# Finding the share of Cd replaced by Mg that gives CdS (zinc blende) the wanted density

Using CHGNet 0.3.0 in the chgnet package, we search for the share of Cd replaced by Mg that gives CdS (zinc blende) a density of 2.0 g/cm³, within 0.1 g/cm³. Calculations were possible only at 0, 16.7, 66.7, 83.3 and 100 %.

At 66.7 %, the first calculation gives 2.9 g/cm³. That is too high, and one run does not tell us which way to go, so a second run follows at 0 %. It gives 4.6 g/cm³. The last step went the wrong way, so we go to the other side, to 83.3 %. It gives 2.5 g/cm³. The step helped but fell short, so we push on to 100 %. The result is 2.0 g/cm³. The result is within the tolerance, so the search is complete after four runs in total.

The runs discussed so far are summarised below in the order in which they were performed.

| share replaced (%) | density (g/cm³) |
|---|---|
| 66.7 | 2.9 |
| 0 | 4.6 |
| 83.3 | 2.5 |
| 100 | 2.0 |